The biaxial strain in the (0001) plane is sought at which the volume per atom of Zn3CdO4 (P3m1) comes to 12.96 Å³ (tolerance 0.02 Å³). Method: PBEsol in VASP. Runs can be made at -1.5, -0.75, 0, +0.75 and +1.5 % only.

The first run, at +1.5 %, gives 13.04 Å³. Value too high. Since stretching a crystal usually gives it more volume, next: 0 %, giving 12.85 Å³. A linear estimate puts the target at about +0.87 %, so +0.75 % is next and gives 12.95 Å³. This is within the tolerance of the target, so the search ends.